A value of the share of Ga replaced by Al is looked for at which the band gap of GaBN2 (R3m) lies within 0.01 eV of 3.00 eV. The calculations are done in Quantum ESPRESSO 7.5 with PBEsol. For this question, the settings at which runs can be carried out are 0, 33.3, 66.7 and 100 %, and no others.

First, the calculation is run at 66.7 %, giving 2.96 eV.

The result is too low, but with only one run it is not known which way the setting should be changed. A second run is therefore made at 0 %, and 2.75 eV is obtained.

Since the last step went the wrong way, a setting on the other side is tried next: 100 %. This gives 3.00 eV.

The result is close enough to the target, 3.00 eV, and no further runs are needed. In total, three runs were made.